Among 8 crystals of space group P-6m2, one with a density of states near the Fermi level of 0.57 states/eV per atom, within 0.02 states/eV per atom, is sought. Calculations use LDA in GPAW 26.7.0 with local orbitals, for one candidate at a time. A separate relaxation with rev-vdW-DF2 gave the crystal structures used here. Each candidate is listed below with its known mean atomic mass.

| candidate | mean atomic mass (u) |
|---|---|
| BeIn2SiC2 | 48 |
| ScBN2 | 21 |
| TaMoTe4 | 131 |
| TaReSe2S2 | 98 |
| WSbI | 144 |
| VMoS4 | 46 |
| BeGeTeSe | 72 |
| TaWSe2S2 | 98 |

Earlier results for crystals of space group P-6m2 show that those with a higher mean atomic mass mostly have a higher density of states near the Fermi level. This guides the choice of candidate.

1. BeIn2SiC2 is calculated first. It gives 0.22 states/eV per atom.
2. This is too low. So a crystal with a higher mean atomic mass is next: TaMoTe4, with a mean atomic mass of 131 u. It gives 0.53 states/eV per atom.
3. The last two results suggest, on a straight line, a mean atomic mass of about 142 u. So WSbI comes next, with 144 u. It gives 0.93 states/eV per atom.

The search ended without a match. The results so far and the search rule place the wanted crystal at a mean atomic mass between 131 u and 144 u. No untried candidate falls in that range. The closest result was that of TaMoTe4, at 0.53 states/eV per atom.